Selection of crystals of space group P2/m that contain oxygen by transverse speed of sound

Starting from 11 crystals of space group P2/m that contain oxygen, candidates were calculated one by one with MACE-MPA-0 in MACE to find one with a transverse speed of sound of 1.41 km/s, within 0.05 km/s.

Earlier calculations had already given the volume per atom for every candidate, as shown in the following table.

| candidate | volume per atom (Å³) |
|---|---|
| SrLi8CdB4O12 | 10.7 |
| AlGaCu2O4 | 10.9 |
| Li4FeCuO4 | 10.0 |
| LaYCu2O4 | 17.1 |
| KYSO | 22.5 |
| AlIn3Cu4O8 | 13.3 |
| Ti3GeO8 | 10.4 |
| Pb4TeSeSO | 28.3 |
| Hf3GeO8 | 12.0 |
| Zr3GeO8 | 12.4 |
| MgZn4CdO6 | 10.7 |

Earlier results for crystals of space group P2/m that contain oxygen showed that those with a larger volume per atom mostly had a lower transverse speed of sound. This guided the choice of candidates. The search began with SrLi8CdB4O12, whose transverse speed of sound came out as 3.25 km/s. To bring the value down, a larger volume per atom was needed. KYSO, with a volume per atom of 22.5 Å³, came next and gave 3.30 km/s. Against expectation from the volume per atom, the result for KYSO moved away from the target. The search continued with other candidates. Being too high, this pointed to a crystal with a larger volume per atom. The choice was Pb4TeSeSO, with 28.3 Å³, and it gave 1.39 km/s. The value was within the tolerance, so this crystal was taken as the result of the search.